Here we look for the strain along [001] under uniaxial stress at which the volume per atom of MgTaNbO6 (P-42_1m) equals 11.291 Å³, within 0.006 Å³, based on r2SCAN calculations in the unnamed code. Runs are available only at the following settings: -2.4, -1.6, -0.8 and 0 %.

Starting at 0 %, the calculation gives 11.401 Å³. Going to -1.6 % is the natural next step, because the value is too high and stretching a crystal usually gives it more volume. The run at -1.6 % gives 11.327 Å³. Drawing a straight line through the last two results puts the target near -2.38 %. The closest setting on offer is -2.4 %, and it gives 11.289 Å³. The result lies within the tolerance, and the search is finished.